Which of 14 crystals of space group F-43m has a band gap of 2.248 eV, within 0.200 eV? Candidates were calculated one after another with HSE06@PBE in GPAW 26.7.0. The crystal structures used here had previously been relaxed with r2SCAN. The table below lists the known mean atomic mass of each candidate.

<table>
<tr><th>candidate</th><th>mean atomic mass (u)</th></tr>
<tr><td>BeWO4</td><td>42.81</td></tr>
<tr><td>NaCaHfNbO6</td><td>43.05</td></tr>
<tr><td>SnSiO4</td><td>35.13</td></tr>
<tr><td>SrCaZrSnO6</td><td>43.36</td></tr>
<tr><td>BeMoO4</td><td>28.16</td></tr>
<tr><td>BaLaAgTeO6</td><td>60.77</td></tr>
<tr><td>CsClO4</td><td>38.73</td></tr>
<tr><td>TlClO4</td><td>50.64</td></tr>
<tr><td>CaY4CdSe8</td><td>81.42</td></tr>
<tr><td>CsRbAl2Cl6</td><td>48.50</td></tr>
<tr><td>NaClO4</td><td>20.41</td></tr>
<tr><td>Cd2TeSe</td><td>107.85</td></tr>
<tr><td>CsRbTl2Cl6</td><td>83.98</td></tr>
<tr><td>MgZnIn4O8</td><td>48.35</td></tr>
</table>

In earlier results for crystals of space group F-43m, those with a higher mean atomic mass were mostly found to have a smaller band gap, and the candidates were selected accordingly.

The first candidate, NaCaHfNbO6, gives a band gap of 4.439 eV. Being too high, the value calls for a higher mean atomic mass. For BaLaAgTeO6, with 60.77 u, the result is 2.284 eV. Since its value matches the target of 2.248 eV within the tolerance, this crystal is the one that was looked for.